One by one, 11 crystals of space group P4/mmm that contain carbon are calculated with r2SCAN in VASP 6.6.1, with the goal of finding a Fermi velocity of 4.621 ×10⁵ m/s within 0.100 ×10⁵ m/s. Before these calculations, the crystal structures had been relaxed with PBEsol.

The known mean atomic mass of each candidate is shown below.

| candidate | mean atomic mass (u) |
|---|---|
| TiVCN | 31.2 |
| ZrTaC2 | 74.0 |
| TiTaCN | 63.7 |
| NbVC2 | 42.0 |
| TiVC2 | 30.7 |
| TiNbCN | 41.7 |
| ZrTaCN | 74.5 |
| TaVC2 | 64.0 |
| Zr2CO | 52.6 |
| TaMoC2 | 75.2 |
| TiNbC2 | 41.2 |

Earlier results for crystals of space group P4/mmm that contain carbon show that those with a higher mean atomic mass mostly have a higher Fermi velocity. This trend guides the choice among the candidates.

Starting with ZrTaC2, we obtain a Fermi velocity of 8.092 ×10⁵ m/s.

Since the value is too high, we move to a crystal with a lower mean atomic mass, namely TiVC2 at 30.7 u. Its result is 4.656 ×10⁵ m/s.

This crystal is therefore the one being looked for, and the search stops.